I want to know at which biaxial strain in the (0001) plane the volume per atom of Cd2TeSe (R3m) comes to 30.70 Å³, within 0.07 Å³. To find out, I run bond-order calculations in LAMMPS. The settings at which I am able to carry out runs are -3.6, -2.4, -1.2 and 0 %.

My first run is at -1.2 %. The result is 30.21 Å³. My result is too low at this point. Since stretching a crystal usually gives it more volume, the next setting should be 0 %. It gives 30.66 Å³. That is close enough to the target of 30.70 Å³, and I stop after two runs.